**Identifying a crystal with a prescribed effective electron mass among crystals that contain lanthanum**

We searched among 10 crystals that contain lanthanum for one with an effective electron mass of 0.80 mₑ, within 0.06 mₑ, calculating the effective electron mass with PBEsol in Quantum ESPRESSO 7.5 for one candidate at a time.

The table below lists the minimum direct gap of each candidate, as known from earlier calculations.

| candidate | minimum direct gap (eV) |
|---|---|
| La2YAl3O9 (Cmmm) | 3.434 |
| KLaZr2O6 (Fm-3m) | 2.748 |
| KLaTi2O6 (Fm-3m) | 1.775 |
| LaScSe3 (P3m1) | 1.501 |
| Li4LaNbN4 (P2/m) | 0.931 |
| La2Zr2O7 (Fd-3m) | 3.870 |
| KLa2TaO6 (P2_1/c) | 4.139 |
| CaLaScO4 (I4mm) | 2.370 |
| LaScO3 (R3c) | 4.194 |
| LaTeCl (P4/nmm) | 0.428 |

Earlier results for crystals that contain lanthanum show that those with a larger minimum direct gap mostly also have a larger effective electron mass, and this trend guided the choice among the candidates. The first candidate, KLaZr2O6, gives an effective electron mass of 2.01 mₑ. As the value lies above the target, the search continued with LaTeCl, which has a smaller minimum direct gap of 0.428 eV and gives 0.38 mₑ. A straight line through the last two results puts the target at a minimum direct gap of about 1.026 eV. Of the candidates left, Li4LaNbN4 comes nearest, with 0.931 eV. It gives 0.51 mₑ. Going by a linear estimate through the last two results, the target lies at a minimum direct gap near 2.053 eV. Among the remaining crystals, KLaTi2O6 is closest with 1.775 eV, and it gives 0.54 mₑ. As the value lies below the target, the search continued with CaLaScO4, which has a larger minimum direct gap of 2.370 eV and gives 0.68 mₑ. The search does not yield a crystal with the desired properties. On the basis of the results already in hand and the rule that directed the choice of candidates, such a crystal would have a minimum direct gap from 2.370 eV to 2.748 eV, but none of the untried candidates lies in this range. The nearest approach to it came from CaLaScO4, with 0.68 mₑ.